# Matching a target lattice parameter a in Hf3TiS8 (I-42m) through the pressure

To find the pressure at which the lattice parameter a of Hf3TiS8 (I-42m) comes to 5.95 Å (within 0.01 Å), I ran CHGNet 0.3.0 calculations in the chgnet package. Runs were only possible at 0, 3, 6 and 9 GPa, so the answer is limited to those points.

First try: 3 GPa, which gives 6.00 Å. The value so far is too high. Since pressure usually shortens the lattice parameters, the next setting to try is 6 GPa, which gave 5.95 Å. With that, the target is met within tolerance and no further runs are needed.